**Biaxial strain in the (0001) plane as a means of setting the volume per atom of ScAlO3 (R3c)**

Using UPET 0.3.1 with PET-OMat-S, we determine the biaxial strain in the (0001) plane at which the volume per atom of ScAlO3 (R3c) comes to 10.14 Å³, allowing a tolerance of 0.02 Å³. Runs are limited to -1.6, -0.8, 0, +0.8 and +1.6 %, and no intermediate settings are available.

The initial calculation at +1.6 % yields 10.24 Å³. So far the value is too high. It is known that stretching a crystal usually gives it more volume. The search therefore moves to 0 %, which gives 10.04 Å³. From the last two runs, a linear estimate puts the target at roughly +0.80 %. The run at +0.8 %, the nearest available setting, gives 10.14 Å³. The target value is thus reached within the tolerance, and the search ends at this point.